# The biaxial strain in the (001) plane that gives SiGe (zinc blende) a chosen volume per atom

At what biaxial strain in the (001) plane does the volume per atom of SiGe (zinc blende) come to 21.90 Å³, within a tolerance of 0.03 Å³? Calculations with SevenNet-0 in SevenNet 0.13.0 are used to find out. Calculations for this entry are available only at -1.5, -0.75, 0, +0.75 and +1.5 %.

Starting at -1.5 %, the calculation gives 21.59 Å³. So far the result is too low. It is known that stretching a crystal usually gives it more volume, so 0 % is the natural next step, and it gives 21.91 Å³. This result lies within the tolerance, and the search ends.